For BSb (single layer), the biaxial strain in its plane is sought at which the band gap equals 0.59 eV to within 0.01 eV. The runs are done with HSE06@PBE in GPAW. All calculations use crystal structures relaxed previously with PBEsol. The available settings are limited to -1, 0, +1 and +2 %.

The search starts at 0 %, which gives 0.55 eV. The value is below the target. To find the direction, a second run is made at +2 %, giving 0.64 eV.

A linear estimate points to roughly +0.9 %, so the next run is at the nearest setting, +1 %. It gives 0.60 eV. The target of 0.59 eV is met within the tolerance, and the search is complete.